Target: minimum direct gap = 3.505 eV ± 0.100 eV. Candidates: 12 crystals that contain titanium. Method: PBEsol in VASP 6.6.1, one candidate per run. For each candidate, the formation energy is available from earlier calculations. The values are these:

| candidate | structure | formation energy (eV/atom) |
|---|---|---|
| Zr3TiO8 | I-42m | -3.44 |
| TiGeO4 | P-4m2 | -2.30 |
| Ti3Si3N8 | R3 | -1.19 |
| TiC | zinc blende | -0.14 |
| Ti2SnPbO6 | Amm2 | -2.39 |
| ZrTiO4 | P-4m2 | -3.24 |
| Zr3TiSe8 | P-43m | -1.04 |
| HfTiSn2O6 | Fm-3m | -2.42 |
| MgTiO3 | R3m | -2.76 |
| TiCdH2O4 | Pm | -1.88 |
| MgTiB2O6 | R-3 | -2.78 |
| CaTi2SnO6 | Fm-3m | -2.76 |

For crystals that contain titanium, earlier results indicate that the minimum direct gap is mostly smaller where the formation energy is higher. The search uses this as a guide. ZrTiO4 is calculated first. Its minimum direct gap is 2.418 eV. Too low. Next: Zr3TiO8, with a lower formation energy (-3.44 eV/atom). Result: 3.484 eV. This crystal is the one sought, and the search ends after two runs.